I looked for a crystal among 12 crystals that contain indium whose density of states near the Fermi level is 0.11 states/eV per atom to within 0.02 states/eV per atom, computing one at a time with r2SCAN+D4 in VASP. Known mean atomic mass of each candidate:

```
candidate,mean atomic mass (u)
In2Au (antifluorite),142.20
InP2BrO4 (P4/mmm),40.08
AgInTe2 (P4/mmm),119.47
InB2PN2 (P3m1),32.57
In3Sb2N (Immm),100.33
InAg (P4/mmm),111.34
InSe (NiAs type),96.90
InAgSe2 (R-3m),95.16
In2AsP (R-3m),83.88
AgInTe2 (R-3m),119.47
InTl2Bi3 (P4/mmm),191.75
NaInI4 (P3m1),107.57
```

The choice uses a trend from earlier results for crystals that contain indium: where the mean atomic mass is higher, the density of states near the Fermi level is mostly higher too.

First up: AgInTe2 (R-3m), giving 0.46 states/eV per atom. Since the value is too high, the next candidate is InB2PN2, whose mean atomic mass is lower (32.57 u). Result: 0.12 states/eV per atom. So this one matches 0.11 states/eV per atom, and the search ends here.